The biaxial strain in the (0001) plane at which Al2AsP (R3m) reaches a chosen in-plane stress

The target is an in-plane stress of -2.0 GPa for Al2AsP (R3m), with a tolerance of 0.4 GPa, and the setting to be varied is the biaxial strain in the (0001) plane. The calculations are done with PET-MAD-S 1.6 in UPET. It should be kept in mind that the runs are restricted to the settings -2.4, -1.2, +1.2 and +2.4 %.

The initial run is made at +1.2 % and gives 1.9 GPa. So far the value is too high. Since more stretching needs more tensile stress, the next setting should lie on the side that corrects this, and -2.4 % was chosen. It gave -4.4 GPa. The last two runs define a straight line that crosses the target at about -1.0 %. Of the available settings, -1.2 % is closest, and it yields -2.1 GPa. This result lies close enough to the target, so no further runs are needed.